Candidates are taken from 9 crystals that contain potassium and calculated one by one with CP2K 2026.2 at the optB88-vdW level, until one has an effective electron mass within 0.02 mₑ of 0.53 mₑ. Input structures: relaxed with r2SCAN.

Table: band gap per candidate, from earlier calculations.

<table>
<tr><th>candidate</th><th>band gap (eV)</th></tr>
<tr><td>KHgS (C2/m)</td><td>0.97</td></tr>
<tr><td>K3Sb2Cl9 (P321)</td><td>2.44</td></tr>
<tr><td>Rb2KInF6 (Fm-3m)</td><td>5.49</td></tr>
<tr><td>Rb2KAlF6 (Fm-3m)</td><td>6.80</td></tr>
<tr><td>Cs7KF8 (Fm-3m)</td><td>5.35</td></tr>
<tr><td>K3AuSi3Ge (Pmn2_1)</td><td>0.83</td></tr>
<tr><td>K6Au2Si3Ge5 (Pm)</td><td>0.64</td></tr>
<tr><td>K6Au2Si5Ge3 (Pm)</td><td>0.80</td></tr>
<tr><td>K2TaNbO6 (Cm)</td><td>2.18</td></tr>
</table>

Earlier results for crystals that contain potassium show that those with a larger band gap mostly have a smaller effective electron mass. This guides the choice of candidates.

First calculated: K3Sb2Cl9, with an effective electron mass of 0.97 mₑ.

This is too high, so a crystal with a larger band gap is next: Rb2KInF6, with 5.49 eV. It gives 0.56 mₑ.

Above target. A candidate with a larger band gap is taken: Rb2KAlF6, band gap = 6.80 eV, giving 0.49 mₑ.

No untried candidate has a band gap in the interval from 5.49 eV to 6.80 eV, which is where the results so far and the search rule place the wanted crystal. The search therefore ended without finding it. The closest result was 0.56 mₑ, obtained for Rb2KInF6.